We search 12 crystals that contain magnesium for a maximum zone-centre phonon frequency without LO shift of 666.17 cm⁻¹, with a tolerance of 10.00 cm⁻¹. Candidates are calculated one by one using PET-OMat-S in UPET 0.3.1.

Each candidate's mean atomic mass is already available. The table lists it.

| candidate | mean atomic mass (u) |
|---|---|
| Mg6Zn2AlN (P4/mmm) | 31.8 |
| MgCdHgTe3 (P3m1) | 120.0 |
| Ca2MgZnI2N2 (Cmm2) | 56.5 |
| Mg3Zn2CdTe6 (P3m1) | 90.1 |
| MgZn3CdS5 (R3m) | 49.3 |
| MgRuP2 (R3m) | 46.8 |
| Mg2Zn2Te3S (Pmm2) | 74.3 |
| MgCd5Te3Se3 (P3m1) | 100.5 |
| Mg2Cd4Te3S3 (P3m1) | 81.4 |
| MgZn2Cd3S6 (P3m1) | 57.1 |
| YMgBiSb (P4/nmm) | 111.0 |
| MgNiSe2 (Cm) | 60.2 |

Within crystals that contain magnesium, earlier results show that the maximum zone-centre phonon frequency without LO shift is mostly lower when the mean atomic mass is higher. Candidates are chosen with this in mind.

We start with MgRuP2 and obtain a maximum zone-centre phonon frequency without LO shift of 402.15 cm⁻¹. We need a higher value and therefore a lower mean atomic mass. The next candidate, Mg6Zn2AlN (31.8 u), yields 667.70 cm⁻¹. This crystal is the one that was looked for, and the search ends.